Finding the share of In replaced by Al that gives GaInAs2 (R3m) the wanted density

The task is to find out at which share of In replaced by Al the density of GaInAs2 (R3m) equals 5.480 g/cm³, within 0.050 g/cm³, using calculations with PBEsol in VASP. We can only run the calculations at the following settings: 0, 25, 50, 75 and 100 %. Values in between are not available.

We start at 25 % and get 5.237 g/cm³. Since the value is too low and we do not yet know which way to go, we add a run at 50 %, which gives 5.009 g/cm³. We went the wrong way with the last step, so we switch to the other side and run at 0 %. This gives 5.453 g/cm³. We have hit the target of 5.480 g/cm³ closely enough, so no more runs are needed. In total the search took three runs.